We now ask at which pressure the lattice parameter a of Ni11Ge2Te4 (P4mm) reaches 3.730 Å, to within 0.005 Å, and we answer this with calculations using rVV10 in the unnamed plane-wave code. We should keep in mind that runs are possible only at 0, 2, 4 and 8 GPa.

The search opens with a run at 0 GPa, which gives 3.759 Å. So far the result is too high. Physics tells us that pressure usually shortens the lattice parameters, and following that hint we move to 2 GPa, where the value comes out at 3.731 Å. This meets the target of 3.730 Å within the tolerance, which brings the search to an end.